# Finding the biaxial strain in the (001) plane that gives SnO2 (rutile) the wanted mean nearest-neighbour distance

The task is to find the biaxial strain in the (001) plane at which the mean nearest-neighbour distance of SnO2 (rutile) reaches 2.0693 Å, within 0.0030 Å. We answer this with rigid-ion Morse calculations in LAMMPS 22 Jul 2025. You can pick from -1.6, -0.8, 0, +0.8 and +1.6 %, and no other settings are possible for the runs.

The first setting is 0 %, which gives 2.0393 Å. We know that stretching a crystal usually moves its atoms apart. With the current value too low, that points towards +0.8 %, and the run there gives 2.0561 Å. The linear estimate from the last two runs is about +1.43 %. At +1.6 %, the nearest available setting, we get 2.0678 Å. This is within the tolerance of the target, so the search stops here.

To keep track of what was done, the runs are summarised here in the order they were made.

\begin{tabular}{lr}
\hline
strain (\%) & mean nearest-neighbour distance (Å) \\
\hline
0 & 2.0393 \\
0.8 & 2.0561 \\
1.6 & 2.0678 \\
\hline
\end{tabular}